**Search for the strain along [0001] under uniaxial stress that sets the transverse strain of Sr3ReH7 (P6_3/mmc)**

This section searches for the strain along [0001] under uniaxial stress that gives Sr3ReH7 (P6_3/mmc) a transverse strain of 0.76 %, with a tolerance of 0.08 %. All runs use MACE-MPA-0, as implemented in MACE 0.3.16. Calculations are available only at -3, -1.5, +1.5 and +3 %.

We start at +1.5 %, which gives −0.37 %. Given that a crystal that is stretched in one direction usually shrinks across it and that the present value is too low, the next run uses −3 %. Its result is 0.80 %. This run is within the tolerance, and the search concludes after two runs.